For YN (rock salt), the question is at which biaxial strain in the (111) plane the minimum direct gap reaches 0.669 eV, within 0.005 eV. Calculations with BEEF-vdW in VASP 6.6.1 answer it one run at a time. Only the following settings can be computed: -1.5, -1, -0.5 and 0 %.

At 0 %, the starting point, the result is 0.700 eV.
The first run already used a setting at one end of the available range, and its result came out too high. That leaves only settings on one side to try, so the next run uses -1 %. It gives 0.636 eV.
The last two points, joined by a straight line, suggest about -0.48 %. So the next run is at -0.5 %, the nearest setting, with a result of 0.669 eV.
This result is within the tolerance, which brings the search to an end.